Which of 11 point defects in crystals that contain nitrogen has a change in volume per atom of 3.4 %, within 0.1 %? We calculate the change in volume per atom for one candidate at a time with PET-OMAD-S in UPET 0.3.1. The following table summarises what earlier calculations tell us about the distance to the site's neighbours of each candidate.

<table>
<tr><th>candidate</th><th>crystal structure</th><th>defect</th><th>mean distance to neighbours (Å)</th></tr>
<tr><td>Y2ScInN4</td><td>C2/m</td><td>Sn-doped, cell of 32 atoms</td><td>2.30</td></tr>
<tr><td>CrW2MoN4</td><td>P-3m1</td><td>6.25% O</td><td>2.19</td></tr>
<tr><td>Sc4Al2InN7</td><td>R3m</td><td>14.3% O</td><td>2.24</td></tr>
<tr><td>ZrTiCN</td><td>R3m</td><td>P-doped, cell of 28 atoms</td><td>2.40</td></tr>
<tr><td>ScAlN2</td><td>R-3m</td><td>Ga-doped, cell of 28 atoms</td><td>2.13</td></tr>
<tr><td>Ti4C3N</td><td>Pm-3m</td><td>Cl-doped, cell of 32 atoms</td><td>2.34</td></tr>
<tr><td>TaNbN</td><td>Cm</td><td>11.1% Sn</td><td>2.38</td></tr>
<tr><td>AlGa4P2N3</td><td>R3m</td><td>11.1% Si</td><td>2.31</td></tr>
<tr><td>Ga2PN</td><td>P3m1</td><td>Te-doped, cell of 36 atoms</td><td>2.53</td></tr>
<tr><td>NbVN2</td><td>P-6m2</td><td>25% Zr</td><td>2.23</td></tr>
<tr><td>YSc2Al2N5</td><td>R3m</td><td>6.67% C</td><td>2.28</td></tr>
</table>

Among point defects in crystals that contain nitrogen, a larger distance to the site's neighbours has mostly gone together with a larger change in volume per atom in earlier results. This helps us decide which candidate to try.

Starting with Ga-doped ScAlN2, we get 0.8 %.

Since this falls short, the next candidate should have a larger distance to the site's neighbours. We take Sn-doped Y2ScInN4, with 2.30 Å, and get -0.4 %.

The result for Sn-doped Y2ScInN4 moved away from the target, against the rule of thumb, so the distance to the site's neighbours is not all that counts. We carry on with the search. To bring the result up, we choose P-doped ZrTiCN, whose distance to the site's neighbours is larger at 2.40 Å. The calculation gives 3.4 %.

Its value matches the target of 3.4 % within the tolerance, so this is the crystal the search was meant to find.